### SnS (Pnma): choosing the biaxial strain in the (010) plane to obtain a given minimum direct gap

At what biaxial strain in the (010) plane does the minimum direct gap of SnS (Pnma) come to 1.592 eV, within a tolerance of 0.010 eV? This is settled by calculations at the LAK level in VASP. Before these calculations, the structures were relaxed using r2SCAN. Calculations are, however, available only at -3.6, -2.4, -1.2 and 0 %, so the answer must be drawn from these settings alone.

At −2.4 %, the calculation yields 1.562 eV. The result lies below the target, but one run cannot indicate the direction to move. A second run at −3.6 % gives 1.496 eV.

The direction was wrong. A run at 0 %, on the opposite side, gives 1.689 eV. With the target enclosed by the runs at −2.4 % and 0 %, the calculation is repeated at −1.2 %, which gives 1.619 eV. The available settings do not permit the target to be met. The results for −2.4 % and −1.2 %, which are neighbours, lie on either side of 1.592 eV, yet each misses it by more than the tolerance. −1.2 % gives the closest value, 1.619 eV. A straight line between the two results crosses the target at around −1.8 %.